Here we look for a crystal among 12 films that contain sulfur with an ionisation energy of 4.7 eV, within 0.1 eV, calculating the ionisation energy with HSE06@PBE in GPAW candidate by candidate. All calculations start from structures that had already been relaxed with LDA. The table below lists the band gap of each candidate, taken from earlier calculations.

| candidate | crystal structure | film | band gap (eV) |
|---|---|---|---|
| ZnS(10-10) | P6_3mc | 4.3 Å | 1.87 |
| Zn3SeS2(100) | Imm2 | 3.8 Å | 3.90 |
| Mg2SeS(11-20) | R3m | 10.1 Å | 3.94 |
| Pb3TeSeS(11-20) | P3m1 | 4.3 Å | 1.98 |
| NaAg2SbS4(100) | I-42m | 6.1 Å | 2.43 |
| LiAgS(100) | Cmcm | 6.8 Å | 3.03 |
| ZnCd2SeS2(010) | Cm | 8.0 Å | 2.79 |
| Pb2SeS(11-20) | R3m | 6.3 Å | 0.86 |
| Si5S2O8(001) | – | 9 Å, S at the surface | 4.21 |
| K2PtS2(010) | Immm | 10.3 Å | 1.31 |
| Na2S(110) | antifluorite | 20.3 Å | 3.37 |
| BeGaAgS3(100) | P-1 | 14.6 Å | 1.64 |

As a guide, earlier results show that films that contain sulfur with a larger band gap mostly have a higher ionisation energy.

Starting with ZnS(10-10), the calculation gives 5.6 eV.

To bring the value down, a crystal with a smaller band gap is needed. Pb2SeS(11-20), with a band gap of 0.86 eV, gives 4.7 eV.

So this is the crystal in question, and the search stops after two runs.